The strain normal to the plane of TiW2 (Cmmm) as a function of biaxial strain in the (001) plane: work so far

Using MACE-MPA-0 in MACE, we search for the biaxial strain in the (001) plane that brings the strain normal to the plane of TiW2 (Cmmm) to -1.6 %, accepting any result within 0.2 %. The available settings are -1.5, -0.75, +0.75 and +1.5 %, and any answer must come from this list.

At +0.75 %, the starting point, the result is -0.8 %. Our current value was too high. Physics helps here: a crystal that is stretched in a plane usually gets thinner across it. That fixes the side of the next setting, +1.5 %, and the run there gave -1.6 %. The value is within the tolerance, and we stopped the search at this point, after two runs in total.